Calculations with MACE-MPA-0 in MACE 0.3.16 are used to find a suitable biaxial strain in the (110) plane for LaCuSeO (P4/nmm). The target is a volume per atom of 18.18 Å³. The tolerance is 0.04 Å³. Calculations are restricted to the settings -2, -1, 0, +1 and +2 %.

Run one uses -2 %. It yields 17.97 Å³. The value so far is too low. Since stretching a crystal usually gives it more volume, the next setting is taken from the side this points to. That setting is 0 %. It gives 18.40 Å³. A straight line through the last two runs reaches the target at about -1.0 %. The nearest available setting is -1 %. The run at -1 % gives 18.18 Å³. The target of 18.18 Å³ is reached within the tolerance. The search stops after three runs.

The following table summarizes every run. Rows follow the order in which the runs were made.

| strain (%) | volume per atom (Å³) |
|---|---|
| -2 | 17.97 |
| 0 | 18.40 |
| -1 | 18.18 |